Finding the right minimum direct gap among crystals of space group Cm that contain phosphorus

The task is to find, among 10 crystals of space group Cm that contain phosphorus, one with a minimum direct gap of 2.3 eV, give or take 0.1 eV. Candidates are calculated one by one with r2SCAN in GPAW 26.7.0. Each structure had first been relaxed with PBE, a separate method from that used for the calculations themselves. For every candidate, the mean atomic mass is known in advance:

| candidate | mean atomic mass (u) |
|---|---|
| AlGa2InP4 | 51 |
| AlGa4P5 | 46 |
| AlGa3Sb3P | 79 |
| Al3Ga3P5N | 38 |
| GaIn3As2P2 | 78 |
| AlGa3As2P2 | 56 |
| Ga4SbAsP2 | 67 |
| Al4Ga3As6P | 57 |
| Ga7InAs3P5 | 61 |
| Al3GaAs3P | 51 |

Earlier results for crystals of space group Cm that contain phosphorus show that those with a higher mean atomic mass mostly have a smaller minimum direct gap, which helps to guide the choice. First up is Ga7InAs3P5: its minimum direct gap comes out at 1.3 eV. That is too low, so the next candidate should have a lower mean atomic mass: AlGa4P5, with 46 u. It gives 2.3 eV. This is the crystal being sought, so the search ends here.